# Strain along the line at right angles to a shortest lattice vector under uniaxial stress as a handle on the minimum direct gap of MoTeSe (single layer)

Using HSE06@PBE in GPAW 26.7.0, we vary the strain along the line at right angles to a shortest lattice vector under uniaxial stress for MoTeSe (single layer) until its minimum direct gap comes to 1.661 eV, within 0.005 eV. Before these calculations, all structures had been relaxed with PBE. Runs are possible only at the following settings: -0.75, 0, +0.75 and +1.5 %.

The first run, at 0 %, gives 1.726 eV.
This is too high, and one run does not tell us which way to go. A second run at +1.5 % gives 1.659 eV.
This meets the target of 1.661 eV within the tolerance, so no further runs are needed. In total the search took two runs.
If we interpolate between the runs, 1.661 eV itself corresponds to about +1.455 %.